# The effective electron mass of crystals that contain zirconium compared with a target value

A crystal with an effective electron mass of 0.48 mₑ, to within 0.02 mₑ, is to be found among 8 crystals that contain zirconium. Each candidate is calculated in turn with vdW-DF-C09 in SIESTA. All calculations were performed on structures previously relaxed with PBE. Earlier calculations provide the minimum direct gap of every candidate. The values are shown below.

```
candidate  structure  minimum direct gap (eV)
KLaZr2O6        Imm2                    3.583
Sr2ZrSnO6       Amm2                    2.501
Ba2ZrTiO6     P4/mmm                    2.245
Ba2ZrHfO6     P4/mmm                    3.263
Ba2ZrSnO6     P4/mmm                    2.961
ZrHf3S8        P-4m2                    0.605
ZrSi3O8          R3m                    4.646
Ba2ZrPbO6     P4/mmm                    1.319
```

Among crystals that contain zirconium, a larger minimum direct gap has mostly been found together with a larger effective electron mass in earlier results, and the selection was guided accordingly.

The first candidate is Ba2ZrSnO6, and its effective electron mass comes out as 0.38 mₑ. With the result too low, KLaZr2O6 is taken next, as its minimum direct gap of 3.583 eV is larger. It gives 1.01 mₑ. The straight line through the two latest results indicates a minimum direct gap of about 3.060 eV. Among those left, Ba2ZrHfO6, at 3.263 eV, is nearest. It yields 0.48 mₑ. The target of 0.48 mₑ is met by Ba2ZrHfO6, with 0.48 mₑ.